Problem: which of 8 crystals of space group R-3 has a refractive index at 193 nm of 2.054, within 0.020? I calculate the refractive index at 193 nm with PBEsol in VASP 6.6.1, one candidate at a time. I start from the band gaps found in earlier calculations, listed here for each candidate.

| candidate | band gap (eV) |
|---|---|
| VAuO3 | 0.4 |
| VAgO3 | 1.3 |
| Mn3TeO6 | 0.0 |
| Mn3WO6 | 0.3 |
| MgSiO3 | 6.0 |
| La2AlInO6 | 4.1 |
| Ba2TaBiO6 | 2.4 |
| La2AlGaO6 | 4.3 |

Among crystals of space group R-3, a larger band gap has mostly gone with a higher refractive index at 193 nm in earlier results, and this guides my choice.

The first candidate is Mn3TeO6. Its refractive index at 193 nm is 2.014. The value is too low, so the next candidate is Mn3WO6, with a larger band gap of 0.3 eV. It yields 2.057. The result is within the tolerance, so this is the crystal I wanted.